# Determination of the pressure that yields a target mean nearest-neighbour distance in RuSi (CsCl type)

The aim is to identify the pressure for which RuSi (CsCl type) exhibits a mean nearest-neighbour distance of 2.5329 Å within 0.0020 Å. The calculations employ PBE as implemented in VASP. Runs could be performed exclusively at 0, 3, 6 and 12 GPa, and no intermediate settings were considered.

A first calculation is made at 0 GPa, giving 2.5423 Å. The value obtained so far is too high. Since pressure usually brings the atoms closer together, the next run used 6 GPa, which gave 2.5234 Å.

A linear estimate from the last two runs gives about 3.0 GPa. The nearest setting that can be used is 3 GPa, yielding 2.5326 Å. This falls within the tolerance, and the search is accordingly concluded.